The task is to find the biaxial strain in the (100) plane at which AlGa3In2P6 (Cm) has a mean nearest-neighbour distance of 2.380 Å, within 0.002 Å. Calculations with PBEsol in VASP provide the answer. For this task, you pick your runs from -0.8, 0, +0.8 and +1.6 % and from nothing else.

At 0 %, the first calculation yields 2.383 Å.

The current value is too high. From physics we know that stretching a crystal usually moves its atoms apart, so -0.8 % is the sensible next choice. It yields 2.374 Å.

None of the available settings works. The results for -0.8 % and 0 % enclose the target of 2.380 Å, and both lie outside the tolerance. Of the two, 0 % comes closest with 2.383 Å. A linear estimate places the target at about -0.27 %.